Search among 11 crystals of space group Cm for a volume per atom of 16.7 Å³ (tolerance 0.6 Å³). Each candidate run separately, PBE in VASP. Table of candidates with mean atomic mass, known in advance:

\begin{tabular}{lr}
\hline
candidate & mean atomic mass (u) \\
\hline
In8SbP7 & 79 \\
Si2Ge3Sn3 & 79 \\
AlGaSbAs & 73 \\
Sc3GaO6 & 30 \\
RbNaAu6S4 & 118 \\
GaIn5Sb4AsP & 103 \\
AlGaIn4As5P & 80 \\
Al3GaIn2P3N3 & 43 \\
MnCoSO & 40 \\
Al3GaB2P6 & 30 \\
YAl3P2N2 & 32 \\
\hline
\end{tabular}

Earlier results for crystals of space group Cm show that a higher mean atomic mass mostly goes with a larger volume per atom. This guides the choice of candidates here.

Start with AlGaIn4As5P: 27.0 Å³. Above target. The next candidate, YAl3P2N2, has a lower mean atomic mass of 32 u and returns 16.7 Å³. Accepted as the crystal looked for. Total: two runs.